Finding the biaxial strain in the (001) plane that gives RbH (rock salt) a chosen density

Goal: find the biaxial strain in the (001) plane at which the density of RbH (rock salt) equals 2.81 g/cm³ to within 0.01 g/cm³. Method: PBEsol calculations in VASP 6.6.1. For this question, the set of allowed settings is fixed: -3, -2, -1 and 0 %.

Starting at 0 %, the calculation gives 2.76 g/cm³.

The next run uses −1 % and gives 2.81 g/cm³. This choice follows from two facts: the value so far is too low, and stretching a crystal usually lowers its density. This lies within the tolerance around the target, and the search is complete after two runs.